My question here is simple: what pressure brings the lattice parameter a of Au2P3 (C2/m) to 5.890 Å, give or take 0.005 Å? To find out, I ran PBE calculations in VASP 6.6.1. Only the following settings could be computed: 0, 1.5, 3, 4.5 and 6 GPa.

The first calculation, at 6 GPa, comes out at 5.816 Å. So far the value was too low. It is well established that pressure usually shortens the lattice parameters, so the next setting to try was 4.5 GPa, and it gave 5.838 Å. Fitting a straight line to the last two runs points to about 1.0 GPa. The nearest setting, 1.5 GPa, gives 5.890 Å. Since this is within the tolerance, there was no need for another run.

The table below lists every run I have just described, in the order in which I carried them out.

\begin{tabular}{lr}
\hline
pressure (GPa) & a (Å) \\
\hline
6 & 5.816 \\
4.5 & 5.838 \\
1.5 & 5.890 \\
\hline
\end{tabular}